### Which strain along [0001] under uniaxial stress gives the band gap we want for Mo2TeSe2S (P3m1)

The question for this entry: at which strain along [0001] under uniaxial stress does the band gap of Mo2TeSe2S (P3m1) reach 0.87 eV, within 0.01 eV? We answer it with G0W0@PBE calculations in VASP. Keep in mind that the geometries were taken from a PBE+D3(BJ) relaxation done beforehand. The setup allows runs at -2.25, -1.5, -0.75 and 0 % and at nothing in between.

At −0.75 % the result is 0.81 eV. Too low, but one point says nothing about the direction. A second run at 0 % gives 0.86 eV. This is close enough to the target of 0.87 eV, and the search stops after two runs.